The question considered here is at which volume per atom the pressure of Te (bcc) reaches -1.7 GPa, to within 0.4 GPa. It is answered by calculations with revPBE in VASP. Only the settings 27.901, 29.064, 30.226, 31.388, 32.551 and 35.791 Å³ are accessible to calculation.

Starting at 27.901 Å³, one obtains 2.1 GPa. The next run uses 29.064 Å³ and gives -0.2 GPa. This setting was chosen because the value so far was too high, and a smaller volume means a higher pressure. According to a straight line through the last two points, the target lies at about 29.8 Å³. Of the available settings, 30.226 Å³ is nearest. It yields -2.0 GPa. It agrees with the target of -1.7 GPa within the tolerance, which concludes the search.

For reference, every run is collected below in the order of execution.

| volume per atom (Å³) | pressure (GPa) |
|---|---|
| 27.901 | 2.1 |
| 29.064 | -0.2 |
| 30.226 | -2.0 |